### Dependence of the density of states near the Fermi level of Ta5Si3 (P6_3/mcm) on biaxial strain in the (0001) plane

Calculations with PBEsol, performed in PySCF 2.15.1, were used to establish at which biaxial strain in the (0001) plane the density of states near the Fermi level of Ta5Si3 (P6_3/mcm) came to 0.667 states/eV per atom within a tolerance of 0.004 states/eV per atom. These calculations were performed on structures relaxed in advance with PBE. Runs were possible only at the following settings: -2, -1, 0, +1 and +2 %.

The first run, at 0 %, gave 0.627 states/eV per atom.
This was lower than the target. A single result did not show in which direction to move, so the calculation was repeated at -1 %, which gave 0.607 states/eV per atom.
From a linear estimate based on the last two runs, the target was expected at about +2.0 %. The next run, at +2 %, gave 0.668 states/eV per atom.
The run at +2 % gave 0.668 states/eV per atom, which met the target of 0.667 states/eV per atom, so the search concluded after three runs.